The task is to find which of 12 crystals that contain carbon has an effective electron mass of 1.17 mₑ, within 0.02 mₑ. The effective electron mass is calculated for one candidate at a time, with PBE in CP2K.

The minimum direct gap of every candidate is known from earlier calculations. It is listed below.

```
candidate  structure  minimum direct gap (eV)
TaBC2         P6_3mc                     0.37
TiSi5C6         P31m                     1.94
Si6PbC7        I-4m2                     1.04
SnC3O8            C2                     2.42
Na2MgC2O6        R-3                     4.57
KYC4            C2/m                     2.55
ZrSi4C5          I-4                     2.06
Si6GeC7          R3m                     3.26
TaInC2        P6_3mc                     1.12
MgCdC2S6         R-3                     1.39
SiSnCO6           P2                     2.51
VGaC2            R3m                     1.36
```

Among crystals that contain carbon, a larger minimum direct gap mostly goes with a larger effective electron mass. Earlier results show this. The choice of candidate follows from it. The search starts with TiSi5C6. The result is 0.65 mₑ. The result is too low. Next comes Na2MgC2O6, with a larger minimum direct gap of 4.57 eV. Its value is 1.17 mₑ. That is the crystal looked for. No further candidates are needed.